## Finding a set maximum zone-centre phonon frequency without LO shift among crystals of space group P3m1

Aim: find which of 16 crystals of space group P3m1 has a maximum zone-centre phonon frequency without LO shift of 689.58 cm⁻¹, within 20.00 cm⁻¹. The maximum zone-centre phonon frequency without LO shift is calculated with PBE in CP2K, one candidate at a time. The candidates and their bulk modulus, as known from earlier calculations, are as follows.

| candidate | bulk modulus (GPa) |
|---|---|
| ScAlInN3 | 195.3 |
| HgSiPN | 86.2 |
| Al2GaP2N | 94.8 |
| YScN2 | 128.6 |
| Hg4TeSeS2 | 41.9 |
| GaIn2As3 | 51.0 |
| CdHgTeS | 39.2 |
| NbCrCN | 315.8 |
| ZnCdHgTe3 | 38.0 |
| GaAlP2 | 78.5 |
| Al2PN | 109.1 |
| ZnCdO2 | 102.0 |
| Ge7C | 68.6 |
| CaLiGaAs2 | 43.7 |
| Cd2SeS | 49.0 |
| HgGeAsN | 65.3 |

For crystals of space group P3m1, earlier results link bulk modulus and maximum zone-centre phonon frequency without LO shift. A higher bulk modulus mostly comes with a higher maximum zone-centre phonon frequency without LO shift. The choice below follows this.

The search starts with GaAlP2. Result: 429.06 cm⁻¹.

The result is too low. Next is a crystal with a higher bulk modulus: ScAlInN3, with 195.3 GPa. It gives 647.89 cm⁻¹.

Below the target. Next candidate: NbCrCN, with a higher bulk modulus of 315.8 GPa. Result: 702.21 cm⁻¹.

This crystal meets the target. The search is complete.